Which biaxial strain in the (110) plane gives HfNbPb2O6 (P4/mmm) the density we want

This search looks for the biaxial strain in the (110) plane that gives HfNbPb2O6 (P4/mmm) a density of 9.442 g/cm³, within 0.020 g/cm³. All runs use PBEsol in VASP. The available settings are -1.2, 0, +1.2 and +2.4 %, and no others can be run.

The first result, at 0 %, is 9.599 g/cm³. The value so far is too high. Since stretching a crystal usually lowers its density, the next setting to try is +2.4 %, and it gives 9.287 g/cm³. A linear estimate from the last two runs gives about +1.2 %. The nearest setting we can use is +1.2 %, and it gives 9.442 g/cm³. This falls inside the tolerance, so the search is finished.